### Finding the biaxial strain in its plane at which MnBr2 (single layer) reaches a target mean nearest-neighbour distance

We sought the biaxial strain in its plane at which the mean nearest-neighbour distance of MnBr2 (single layer) reaches 2.667 Å, within 0.001 Å, using PBEsol calculations in GPAW 26.7.0. Within this study, runs can be made at 0, +0.5, +1 and +1.5 % and at no other setting.

Our initial setting of 0 % gives 2.663 Å.
At this stage the result was too low. It is known that stretching a crystal usually moves its atoms apart, so +1 % was chosen next, giving 2.671 Å.
From a straight line through the two most recent points, the target lies at roughly +0.50 %. At +0.5 %, the closest setting available, we obtain 2.667 Å.
This lies within the tolerance, and the search for 2.667 Å ended after three runs.